Adjusting the biaxial strain in the (0001) plane until Si7Ge4C3 (R3m) has the wanted density

You want to know what biaxial strain in the (0001) plane brings the density of Si7Ge4C3 (R3m) to 3.94 g/cm³, give or take 0.01 g/cm³. I find out with PBE in VASP. Keep in mind that the setup allows -3, -2, -1 and 0 % and nothing else.

I start at 0 % and get 3.77 g/cm³.
So far the value comes out too low. I choose -2 % next because stretching a crystal usually lowers its density, and it gives 3.88 g/cm³.
A straight line through the last two runs reaches the target at about -3.1 %. The nearest setting available is -3 %, and it gives 3.93 g/cm³.
That is within the tolerance, and the search stops here.